For Si3SnO8 (C2/m), the minimum direct gap is to be brought to 4.385 eV, within 0.010 eV, by choosing the biaxial strain in the (100) plane. Calculations with r2SCAN in VASP 6.6.1 at different settings settle the question. Calculations are available only at -0.5, 0, +0.5 and +1 %, so the answer has to be chosen from among these settings.

Starting at 0 %, the result is 4.286 eV. The result falls short of the target, and one run cannot tell us which way to go. A second run at +1 % gives 4.089 eV. A linear estimate based on the last two runs gives about -0.50 %. The nearest possible setting, -0.5 %, yields 4.385 eV. This is within the tolerance, so the search ends here after three runs.